This page records a search among 9 crystals of space group R3m for a minimum direct gap of 1.627 eV (tolerance 0.050 eV). Calculations were done one by one with WC in FLEUR. Before these calculations, the structures had been relaxed with r2SCAN. The candidates, with their known mean atomic mass:

```
candidate   mean atomic mass (u)
Sc2Ga2InN5                 41.42
Zn2SeS                     60.45
KGeI3                      98.49
AlN                        20.49
ZnAlSbTe                   85.43
NaGeI3                     95.26
CsGeI3                    117.25
CdTe                      120.00
RbGeI3                    107.76
```

Earlier results for crystals of space group R3m show that those with a higher mean atomic mass mostly have a smaller minimum direct gap. I used this to guide the choice. The first candidate is CdTe, and its minimum direct gap comes out as 0.545 eV. Since the result is below the target, I picked ZnAlSbTe, with a lower mean atomic mass of 85.43 u. Its result is 1.031 eV. Drawing a straight line through the last two results points to a mean atomic mass near 43.04 u. I ran Sc2Ga2InN5, with 41.42 u, and got 2.054 eV. From a linear estimate over the last two runs, the mean atomic mass should be about 59.79 u. The closest remaining candidate is Zn2SeS at 60.45 u, which gives 1.330 eV. After four runs, the search ends without a match. Going by the results so far and the rule I used to pick candidates, the crystal I am after should have a mean atomic mass between 41.42 u and 60.45 u, but none of the untried candidates falls in that range. The closest I got was Zn2SeS, at 1.330 eV.